**The biaxial strain in the (0001) plane that gives Ga8P3N5 (P3m1) a chosen volume per atom**

The task is to find a biaxial strain in the (0001) plane for Ga8P3N5 (P3m1). At that biaxial strain in the (0001) plane, the volume per atom should be 15.23 Å³, within 0.05 Å³. Calculations with PBE in VASP answer this. The settings at which a calculation may be performed are restricted to -1.5, 0, +1.5 and +3 %.

At 0 %, the first run yields 14.87 Å³.

So far the result was too low. It is known that stretching a crystal usually gives it more volume. That pointed to +3 % as the next setting. The run gave 15.53 Å³.

The last two runs give a straight line. That line hits the target at roughly +1.6 %. So the next run is at +1.5 %. It yields 15.20 Å³.

The target is 15.23 Å³, and this is within the tolerance. We stop here.